**Finding the isotropic strain that gives SiC (wurtzite) the wanted volume per atom**

Goal: find the isotropic strain at which SiC (wurtzite) has a volume per atom of 10.23 Å³, give or take 0.04 Å³. Method: PBE in the unnamed plane-wave code. Calculations were possible at -1.8, -1.2, -0.6 and 0 %, and at no other settings.

Starting point 0 %, result 10.50 Å³. A stretched lattice has more volume per atom. Given that the value is too high, -0.6 % is the sensible next setting, and it gives 10.31 Å³. Still short of the target in the right direction, so I continued to -1.2 % and got 10.13 Å³. The target of 10.23 Å³ lies between the results for -1.2 % and -0.6 %, which are neighbouring settings, but neither result is within the tolerance. The closest is -0.6 %, with 10.31 Å³. A straight line between the two results reaches the target at about -0.87 %.